## BN (single layer): steering its ionisation energy with the share of B replaced by Al

At which share of B replaced by Al does the ionisation energy of BN (single layer) reach 5.602 eV, to within 0.060 eV? Calculations with PBEsol in PySCF 2.15.1 answer the question. Before these calculations, the crystal structures were relaxed with PBE. The available runs cover 0, 25, 50, 75 and 100 % and nothing in between.

The search opens at 100 %, where the result is 5.318 eV. With the first run at an extreme setting already falling short, the search can move in one direction only. It continues with 50 % and obtains 5.428 eV.

The direction was right, but the step was too short. A run at 25 %, further along, yields 5.717 eV. No setting reaches the target of 5.602 eV. It lies between the results for the neighbouring settings 25 % and 50 %, but neither is within the tolerance. The closer of the two is 25 %, with 5.717 eV, and a straight line between the two results meets the target at about 35 %.